Goal: a formation energy of 0.518 eV/atom, within 0.080 eV/atom, among 10 crystals of space group Cm that contain carbon. Candidates are calculated singly with PBE in SIESTA 5.4.2. The volume per atom of every candidate is already known from earlier calculations. The table lists these values.

\begin{tabular}{lr}
\hline
candidate & volume per atom (Å³) \\
\hline
Zr7HfC3N5 & 12.481 \\
ZrSi5Ge4C2 & 18.812 \\
SiGe2C & 17.087 \\
Ti3Ge3SnC & 17.188 \\
Zr2Hf2CN3 & 12.249 \\
Si5Ge4PbC2 & 19.443 \\
Si2GeSnC2 & 15.738 \\
SiSn2C & 20.607 \\
Si11Ge2SnC2 & 18.997 \\
ZrSi5SnC5 & 13.199 \\
\hline
\end{tabular}

The choice of candidate rests on a trend from earlier results for crystals of space group Cm that contain carbon. Those with a larger volume per atom mostly show a higher formation energy.

For the first candidate, ZrSi5SnC5, the result is 0.147 eV/atom.

Too low, so we move to a larger volume per atom. For SiGe2C, with 17.087 Å³, the result is 0.483 eV/atom.

SiGe2C meets the target with 0.483 eV/atom.